At what biaxial strain in the (001) plane does the band gap of AlCuSe2 (I-42d) come to 0.81 eV (within 0.01 eV)? To find out, we ran PBEsol calculations in VASP 6.6.1. Runs can only be done at the following settings: -1.5, 0, +1.5 and +3 %.

Our first run is at 0 %, with a result of 0.95 eV. That is too high, and from one run we cannot tell which way to go, so the second run is at +1.5 %. It gives 0.88 eV. Drawing a straight line through the last two results puts the target near +3.0 %. We run the closest setting, +3 %, and get 0.81 eV. This falls inside the tolerance, so the search is finished.